We ask which of 11 crystals of two elements has an elastic constant C12 of 72.11 GPa, within 3.00 GPa. The elastic constant C12 is calculated with HISS in the unnamed code, one candidate at a time.

For each candidate, the table below lists the volume per atom obtained in earlier calculations.

```
candidate             volume per atom (Å³)
TaPd (P4/nmm)                         16.2
NbAu3 (P4/mmm)                        17.3
In2Pd (antifluorite)                  21.6
ScCu (CsCl type)                      17.4
Au3N (ReO3 type)                      19.4
Al2Co (antifluorite)                  14.4
NiGe2 (fluorite)                      15.0
MgS (wurtzite)                        22.5
In2Rh (antifluorite)                  20.8
Y2C (R-3m)                            23.1
ZnS (wurtzite)                        19.6
```

Within crystals of two elements, earlier results link a larger volume per atom to a lower elastic constant C12 in most cases, which offers a guide for the search.

The search starts with NiGe2, whose elastic constant C12 is found to be 106.33 GPa. As the value is too high, the next candidate should have a larger volume per atom. For NbAu3, with 17.3 Å³, the calculation gives 123.55 GPa. The result for NbAu3 moved away from the target, against the rule of thumb, so the volume per atom is evidently not all that matters. The search continues. As the value is too high, the next candidate should have a larger volume per atom. For In2Rh, with 20.8 Å³, the calculation gives 89.71 GPa. From a linear estimate based on the last two results, the target should lie at a volume per atom near 22.6 Å³. The nearest remaining candidate, MgS at 22.5 Å³, gives 51.38 GPa. Drawing a straight line through the two most recent results, the target corresponds to a volume per atom of roughly 21.6 Å³. Of the candidates left, In2Pd (21.6 Å³) is nearest, and its result is 73.28 GPa. That crystal meets the target within the tolerance, so the search concludes here, having taken five runs.